### Search among crystals of space group P-3m1 for a wanted formation energy

We searched 13 crystals of space group P-3m1 for one with a formation energy of -3.11 eV/atom, within 0.10 eV/atom, calculating the formation energy of each candidate in turn with MACE-MPA-0 in MACE 0.3.16. We started from the mean nearest-neighbour distance of the candidates, which earlier calculations had already provided, as given below.

| candidate | mean nearest-neighbour distance (Å) |
|---|---|
| CuAuSn2 | 2.7078 |
| KBa2Bi3O9 | 2.3378 |
| Cs2PdC2 | 2.2509 |
| ZrTi2O6 | 2.0660 |
| Zr2GeO6 | 2.1116 |
| ScInAg2O4 | 2.1336 |
| Al3Rh2Ru | 2.5906 |
| YGa2InO6 | 2.0120 |
| Ti3Al2Mo | 2.7010 |
| LiPS2 | 2.5304 |
| CoCuSn2 | 2.5722 |
| SrSi2Pb2 | 2.9286 |
| MgHfAl2O6 | 1.9091 |

Previous results for crystals of space group P-3m1 pointed to a higher formation energy in those with a larger mean nearest-neighbour distance, and this served as the guide for the search.

First, CoCuSn2 was calculated, giving a formation energy of -0.03 eV/atom.

That was too high, so a crystal with a smaller mean nearest-neighbour distance came next: YGa2InO6, whose mean nearest-neighbour distance was 2.0120 Å. It gave -2.36 eV/atom.

Because the last result was too high, MgHfAl2O6, with a smaller mean nearest-neighbour distance of 1.9091 Å, was calculated next and gave -3.09 eV/atom.

This was the crystal in question, found after three runs.